**A search of crystals that contain magnesium for a specified band gap**

The task was to identify which of 11 crystals that contain magnesium has a band gap of 1.9 eV within 0.1 eV. The band gap was computed successively for individual candidates with HSE06 in VASP. Prior to these calculations, the geometries were relaxed with r2SCAN.

For all candidates, the mean atomic mass is known in advance, as listed below.

\begin{tabular}{lrr}
\hline
candidate & structure & mean atomic mass (u) \\
\hline
MgZn2Se2S & P3m1 & 58 \\
MgSiSbAs & I2\_12\_12\_1 & 62 \\
MgS2 & R-3m & 29 \\
Mg2ZrTiO6 & P4/mmm & 28 \\
Mg4ZnNi3O8 & P-6m2 & 29 \\
MgZnO2 & P3m1 & 30 \\
MgZn2HgTe4 & P-4m2 & 108 \\
MgCd7Si4 & P-43m & 77 \\
Mg2ZnCdO4 & Pm & 36 \\
MgGeAsP & I2\_12\_12\_1 & 51 \\
Mg3SiSe & P3m1 & 36 \\
\hline
\end{tabular}

The choice of candidates was guided by earlier results for crystals that contain magnesium, in which a higher mean atomic mass mostly goes with a smaller band gap.

The search started with MgCd7Si4, whose band gap comes out as 0.0 eV.

To raise the result, we selected a crystal with a lower mean atomic mass: MgZnO2, at 30 u. Its calculation yields 3.5 eV.

Linear estimation from the two most recent results points to a mean atomic mass of about 51 u. Among the remaining crystals, MgGeAsP, with 51 u, is closest and gave 2.0 eV.

With the tolerance met, this crystal is identified as the one sought.